Among 15 crystals of the Cu3Au type, which one has an elastic constant C44 of 28.0 GPa, within 7.0 GPa? Calculations with PBEsol in the unnamed plane-wave code check one candidate at a time.

Earlier calculations provide the mean nearest-neighbour distance. The table shows it for each candidate.

\begin{tabular}{lr}
\hline
candidate & mean nearest-neighbour distance (Å) \\
\hline
TaRh3 & 2.720 \\
YIn3 & 3.228 \\
Zn3Au & 2.742 \\
MnNi3 & 2.478 \\
AlMo3 & 2.777 \\
Au3Pd & 2.848 \\
MnAl3 & 2.698 \\
MnZn3 & 2.636 \\
Fe3Au & 2.618 \\
ScAl3 & 2.879 \\
CuAg3 & 2.793 \\
FePd3 & 2.706 \\
GaPt3 & 2.751 \\
PdRu3 & 2.679 \\
AgRu3 & 2.713 \\
\hline
\end{tabular}

Among crystals of the Cu3Au type, earlier results link mean nearest-neighbour distance and elastic constant C44. A larger mean nearest-neighbour distance mostly means a lower elastic constant C44. We pick candidates on that basis. Start with GaPt3. The result is 112.4 GPa. That is too high. So a crystal with a larger mean nearest-neighbour distance is next: ScAl3, with 2.879 Å. It gives 75.8 GPa. This is too high, so we need a larger mean nearest-neighbour distance. YIn3 has 3.228 Å. Its result is 32.4 GPa. The result meets 28.0 GPa. This is the crystal we sought, found after three runs.